Calculations with r2SCAN in the unnamed code are used to track down the biaxial strain in the (001) plane at which the basal-plane Drude plasma energy of LaS (rock salt) comes to 6.057 eV, allowing a margin of 0.030 eV. Runs are available at -2, -1, +1 and +2 % and at no other settings.

To begin with, a run at +1 % gives 5.678 eV. Since the value is too low and the direction is not yet known, a second run is made at +2 %. It yields 5.545 eV.

Fitting a straight line to the last two points puts the target near −1.8 %. At −2 %, the nearest setting available, the result is 6.058 eV. This is within the tolerance of the target value, so no further runs are needed.

Gathered in one place, the runs look like this, listed from first to last.

```
strain (%),basal-plane Drude plasma energy (eV)
1,5.678
2,5.545
-2,6.058
```